## WTeO6 (R-3): biaxial strain in the (0001) plane required for a given minimum direct gap

For WTeO6 (R-3), which biaxial strain in the (0001) plane gives a minimum direct gap of 1.614 eV within 0.010 eV? Calculations with PBE in CP2K 2026.2 decide. Only the settings 0, +1, +2 and +3 % are available for calculation.

First run, at 0 %: 1.889 eV.

Since the first run already sat at an end of the range and came out too high, every remaining candidate lies on one side of it. Next: +2 %. Result: 1.739 eV.

The linear estimate is about +3.7 %, and the nearest setting available is +3 %. It gives 1.610 eV.

That meets the target of 1.614 eV within the tolerance, so no further run is needed.

Each run described above appears below, listed in the order it was made.

| strain (%) | minimum direct gap (eV) |
|---|---|
| 0 | 1.889 |
| 2 | 1.739 |
| 3 | 1.610 |